Which biaxial strain in the (001) plane brings the volume per atom of HfWO4 (Pc) to 10.639 Å³, within 0.007 Å³, can be answered with LDA calculations in SIESTA, and that is what was done here. The calculations can only be done at -0.5, 0, +0.5 and +1 %, not at values in between.

The search begins at 0 %, which gives 10.544 Å³. Because stretching a crystal usually gives it more volume, a result that is too low points toward +1 %. Running that setting gives 10.638 Å³. That is within the tolerance of the target, so the search stops here.